# Finding the biaxial strain in the (0001) plane that gives WMoSiC (P3m1) the wanted in-plane stress

We seek the biaxial strain in the (0001) plane at which WMoSiC (P3m1) attains an in-plane stress of 5.011 GPa to within 0.900 GPa, determining it through PBE calculations in VASP 6.6.1. Calculations are available only at -2, -1, +1 and +2 %, so the answer has to be drawn from these settings.

At -2 %, the initial calculation yields -10.208 GPa.

The result so far was too low, and since more stretching needs more tensile stress, the next run used +1 %, which gave 4.463 GPa. This value is within the tolerance of the target, so no further runs were needed, and the search was complete after two runs.